Calculations with r2SCAN, run in VASP, were used to find the biaxial strain in the (001) plane that brings the in-plane stress of HfTiO4 (Pmmm) to -13.985 GPa, allowing a deviation of 1.000 GPa. Calculations for this entry are available only at -2, -1, +1 and +2 %.

The first run, at +2 %, gives 11.086 GPa.
Given that more stretching needs more tensile stress, a result that is too high calls for a move toward -1 %. The run there gives -6.455 GPa.
A straight line through the last two runs reaches the target at about -2.3 %. The nearest available setting is -2 %, which gives -13.589 GPa.
This meets the target of -13.985 GPa within the tolerance, and the search is complete.